The search concerned 13 crystals of four elements. A volume per atom of 11.13 Å³, with a tolerance of 0.90 Å³, was to be found, and the candidates were calculated one at a time at the PBEsol level with VASP 6.6.1.

For all candidates, the mean atomic mass was known beforehand. The values are given below.

| candidate | mean atomic mass (u) |
|---|---|
| InPbBiTe4 (I-4m2) | 149 |
| Li2MgMn3O8 (R-3m) | 24 |
| HgPbTeSe (Pmm2) | 154 |
| AlNiCuRh (Pmm2) | 63 |
| MgZnCd2S4 (P3m1) | 55 |
| Hf2TaNi2Si3 (Cm) | 92 |
| AlGa3In4N8 (P-4) | 50 |
| NbAlMoC (P-6m2) | 57 |
| Sr2TaBiO6 (P2_1/c) | 66 |
| Hf2TiSiO8 (I-4m2) | 47 |
| Cd5SnSeS5 (Cm) | 77 |
| CsRbMnH6 (F-43m) | 31 |
| ZrNb5CN5 (P3m1) | 53 |

For crystals of four elements, it was found earlier that the volume per atom is mostly larger where the mean atomic mass is higher. This trend is used in selecting candidates.

The search was started with AlNiCuRh. Its volume per atom was found to be 12.25 Å³. Since the last result was too high, a candidate with a lower mean atomic mass was taken. For NbAlMoC (57 u), 13.69 Å³ was obtained. Contrary to the rule of thumb, the result for NbAlMoC departed from the target. The mean atomic mass alone is thus insufficient as a guide, and the search was continued. A result above the target was obtained, so Hf2TiSiO8 was selected, having a lower mean atomic mass of 47 u. The calculation gave 11.33 Å³. This crystal is therefore the one that was sought, and the search is ended.